This search looked for the biaxial strain in the (0001) plane at which SiO2 (P3_221) had a density of 2.660 g/cm³, within 0.009 g/cm³. All runs used SCAN+rVV10 in VASP. Runs were limited to -2, -1, 0, +1 and +2 %, and the answer was sought among these settings only.

We started at 0 %, which gave 2.703 g/cm³. Because stretching a crystal usually lowers its density, a value that was too high pointed towards +1 %. The run at +1 % gave 2.655 g/cm³. With this result inside the tolerance, the search was complete after two runs.